We look among 8 films with (100) faces for one whose ionisation energy is 4.70 eV, to within 0.04 eV. Each candidate is calculated separately with AM05 in SIESTA. Structure relaxation was done separately, with r2SCAN. From earlier calculations, the band gap of each candidate is already known:

| candidate | crystal structure | film | band gap (eV) |
|---|---|---|---|
| BaZn2P2(100) | I4/mmm | 7.9 Å | 0.33 |
| GaIn2Sb3(100) | Imm2 | 4.5 Å | 1.16 |
| Si3Sn(100) | C2/m | 13.2 Å, H-capped | 0.85 |
| YAl2N3(100) | P2_1/m | 11.1 Å | 0.15 |
| In2CuAsSe2(100) | I-4m2 | 8.4 Å | 0.30 |
| Al4GaSb5(100) | Imm2 | 8.7 Å | 0.80 |
| Sc3InN4(100) | I4/mmm | 9.0 Å | 1.20 |
| GeSnO4(100) | I-4m2 | 5.8 Å | 1.18 |

In earlier results for films with (100) faces, band gap and ionisation energy mostly rise together: a larger band gap, a higher ionisation energy. That tells us where to look. The first run, for In2CuAsSe2(100), gives 4.60 eV. The result is below the target, so we move to a larger band gap. BaZn2P2(100) has 0.33 eV and gives 3.62 eV. That is further off, although the band gap of BaZn2P2(100) pointed the other way. So the band gap is only a guide. The search continues. Since that is too low, we pick a crystal with a larger band gap, namely Si3Sn(100) at 0.85 eV. It gives 4.51 eV. Below target. Next is GaIn2Sb3(100), with a larger band gap of 1.16 eV. Result: 4.68 eV. So this is the crystal we were looking for.